A crystal with the target density among crystals of space group I4/mmm

I looked for a crystal among 12 crystals of space group I4/mmm with a density of 11.81 g/cm³, within 0.40 g/cm³, calculating the density for one candidate at a time with rev-vdW-DF2 in CP2K. Each candidate's mean atomic mass is known in advance, as shown in the table below.

\begin{tabular}{lr}
\hline
candidate & mean atomic mass (u) \\
\hline
TiAl3 & 32.20 \\
In2Ag & 112.50 \\
GaAu2 & 154.55 \\
AlAu2 & 140.31 \\
InAu2 & 169.59 \\
Hf4CN2 & 107.71 \\
Cs2CdSnBr2Cl4 & 79.85 \\
SrFe2As2 & 69.83 \\
BaFe2P2 & 62.19 \\
TaAl3 & 65.47 \\
Pt2Mo & 162.04 \\
WN & 98.92 \\
\hline
\end{tabular}

Earlier results for crystals of space group I4/mmm show that those with a higher mean atomic mass mostly have a higher density. I used this to guide the choice of the next candidate.

The first candidate is InAu2, whose density comes out as 14.45 g/cm³. To bring the result down, I turned to AlAu2, which has a lower mean atomic mass of 140.31 u. Its result is 14.06 g/cm³. Since the result exceeds the target, the next candidate has a lower mean atomic mass. I took In2Ag (112.50 u) and obtained 8.03 g/cm³. I stopped the search at this point. The results and the search rule put the wanted mean atomic mass between 112.50 u and 140.31 u, but no untried candidate lies in this interval. Of the crystals I computed, AlAu2 came closest, at 14.06 g/cm³.